At which biaxial strain in the (0001) plane does the density of CaMg2Sb2 (P-3m1) reach 3.998 g/cm³, within 0.008 g/cm³? This is answered here by calculations with PBEsol in VASP 6.6.1. The data set covers the settings -1.5, -0.75, 0, +0.75 and +1.5 % and no others.

We begin at 0 %, where the calculation gives 3.960 g/cm³. Because stretching a crystal usually lowers its density, a result that is too low tells us which side to search on. The next run uses -0.75 % and gives 4.000 g/cm³. That result is close enough to the target of 3.998 g/cm³, and no further runs are needed.